At which isotropic strain does the minimum direct gap of BN (wurtzite) come to 8.50 eV, within 0.02 eV? We settle this by calculations with PBE in the unnamed plane-wave code. Calculations are available only at the following settings: -2.4, -1.8, -1.2, -0.6 and 0 %.

At 0 %, the first run gives 8.23 eV. The opening run was placed at the edge of the range of settings. Its result fell short of the target, which leaves only the settings on one side to explore. Moving to -1.2 % gives 8.41 eV. From a linear estimate based on the last two runs, the target should be reached near -1.80 %. The closest setting we can use is -1.8 %, and it yields 8.49 eV. Since this agrees with 8.50 eV within the tolerance, the search is complete after three runs.